For 11 crystals of space group P1 I look for a band gap of 3.761 eV, allowing 0.200 eV. The band gap is calculated in Quantum ESPRESSO 7.5 with PBEsol, one candidate after another.

For each candidate, the table gives its mean nearest-neighbour distance from earlier calculations.

```
candidate	mean nearest-neighbour distance (Å)
AlIn4SbAsP3	2.50
ZnCu2GeTe2Se2	2.43
Al3Ga2InN6	1.92
GeCO4	1.48
TiSi2GeN4O2	1.70
La2B4BrClO8	1.67
Zr2HfSi3N8	1.81
Na8TiSiO8	2.00
YZn2InSi2N6	1.85
Ba4SiGe3O12	1.89
In8SbAs4PN2	2.40
```

For crystals of space group P1, earlier results show that a smaller band gap mostly comes with a larger mean nearest-neighbour distance. This guides my choice among the candidates.

The first candidate is Na8TiSiO8, and its band gap comes out as 3.210 eV. The value falls short of the target. Next comes Ba4SiGe3O12, with a smaller mean nearest-neighbour distance of 1.89 Å, and it gives 3.696 eV. This crystal fits 3.761 eV, and it ends the search after two runs.